## Searching among crystals that contain indium for a prescribed effective hole mass

Calculations with VASP 6.6.1, using r2SCAN, are performed candidate by candidate in order to find which of 9 crystals that contain indium has an effective hole mass of 0.451 mₑ, within 0.040 mₑ. Before these calculations, the structures were relaxed using PBEsol. The minimum direct gap of every candidate is already known from previous calculations. The values are as follows.

```
candidate	structure	minimum direct gap (eV)
YAl2InN4	Cm	2.42
AlIn4Sb5	R3m	0.41
Sc2InBN4	P2/m	1.61
ScInN2	Pmma	1.49
InBN2	R-3m	1.05
Na2ScInF6	Fm-3m	2.65
Sc2Al2InN5	R-3m	2.14
Al3Ga2In2P7	I-4m2	1.89
Al2GaInSb4	Cm	0.80
```

Earlier results for crystals that contain indium show that those with a larger minimum direct gap mostly have a larger effective hole mass, and this guides the choice of candidate.

First in line is Sc2InBN4, with a calculated effective hole mass of 0.680 mₑ. Being too high, the result points towards a smaller minimum direct gap. The choice falls on ScInN2 (1.49 eV), which gives 0.750 mₑ. Contrary to the rule of thumb, ScInN2 has moved away from the target, and so the minimum direct gap cannot be the only factor. We carry on with the remaining candidates. Being too high, the result points towards a smaller minimum direct gap. The choice falls on InBN2 (1.05 eV), which gives 0.470 mₑ. The target of 0.451 mₑ is matched to within the tolerance, and the search among the crystals stops here.